The mean nearest-neighbour distance of Ba3ZrTi2O9 (Pmm2) as a function of pressure

At which pressure does the mean nearest-neighbour distance of Ba3ZrTi2O9 (Pmm2) reach 2.1118 Å, within 0.0005 Å? This is answered here by calculations with PBEsol in Quantum ESPRESSO. For reference, the available settings are 0, 1.5, 3 and 6 GPa, and no others.

Starting at 0 GPa, the calculation gives 2.1144 Å.

It is known that pressure usually brings the atoms closer together. With the current value too high, the next setting to try is 3 GPa, which yields 2.1088 Å.

From the last two runs, a linear estimate gives roughly 1.4 GPa. The next run is at 1.5 GPa, the nearest available setting, with a result of 2.1116 Å.

This falls within the tolerance, so the search is complete.